# Minimum direct gap of crystals that contain selenium: search for a target value

To identify a crystal with a minimum direct gap of 0.9 eV (tolerance 0.1 eV) among 10 crystals that contain selenium, candidates were calculated sequentially with PBEsol in VASP.

Values of formation energy for each candidate, from earlier calculations, are listed below.

```
candidate             formation energy (eV/atom)
Sr2SeSO6 (Pm)                              −2.15
Zn3Hg3SeS5 (P3m1)                          −0.45
Mg4HfTiSe8 (P222_1)                        −1.16
Mg3Se2S (Imm2)                             −1.28
Cd4TeSeS2 (P-4m2)                          −0.52
Mg6Se5S (P3m1)                             −1.25
Rb2Se (antifluorite)                       −1.06
Zn4Te2SeS (P-42m)                          −0.53
CdPb6Se7 (R-3m)                            −0.53
MgZn3Se4 (R3m)                             −0.79
```

Among crystals that contain selenium, a higher formation energy has mostly been found together with a smaller minimum direct gap in earlier results. This trend is used to select candidates. Sr2SeSO6 is calculated first and gives 3.7 eV. Since the value is above the target, MgZn3Se4 is chosen next for its higher formation energy of −0.79 eV/atom. It yields 1.4 eV. From a straight line through the two most recent results, the target lies at a formation energy of about −0.49 eV/atom. The next run is therefore Cd4TeSeS2 (formation energy −0.52 eV/atom), giving 0.4 eV. The result falls short of the target. The next candidate has a lower formation energy: Zn4Te2SeS (−0.53 eV/atom), which gives 0.9 eV. With this result the target of 0.9 eV is met. This is the crystal sought.